This section searches 11 crystals of space group Pm-3m for a density of 1.5 g/cm³, with a tolerance of 0.3 g/cm³. The calculations use BLYP in VASP 6.6.1 and proceed candidate by candidate.

The mean atomic mass of every candidate is already known. The table lists it.

```
candidate,mean atomic mass (u)
Ba,137.33
Sr,87.62
Tl,204.38
Zr,91.22
Be,9.01
CaH4,8.82
Sb,121.76
Sn,118.71
Bi,208.98
Ru,101.07
Au,196.97
```

In earlier results for crystals of space group Pm-3m, the mean atomic mass and the density mostly rise together, so a higher mean atomic mass points to a higher density. This rule informs the choice. The search starts with Au. The result is 14.6 g/cm³. Since the value is too high, the next candidate should have a lower mean atomic mass. For Be (9.01 u), the result is 1.4 g/cm³. The result falls within the tolerance around the target. This crystal is therefore the one looked for, found after two runs.